The target is a volume per atom of 27.492 Å³ for K2SnBiAsS6 (P3), with a tolerance of 0.060 Å³. The biaxial strain in the (0001) plane is varied, and each setting is calculated with r2SCAN in VASP. Only the values 0, +1, +2 and +3 % can be sampled in the calculations.

The starting point is 0 %. It gives 27.121 Å³. The last value was too low. It is known that stretching a crystal usually gives it more volume. This points to +2 % as the next setting. The run gave 27.969 Å³. From a straight line through the last two points, the target lies at about +0.9 %. The run at +1 % gives 27.533 Å³. This result lies close enough to the target of 27.492 Å³. The search stops after three runs.

All runs described above are listed below in the order they were made.

\begin{tabular}{lr}
\hline
strain (\%) & volume per atom (Å³) \\
\hline
0 & 27.121 \\
2 & 27.969 \\
1 & 27.533 \\
\hline
\end{tabular}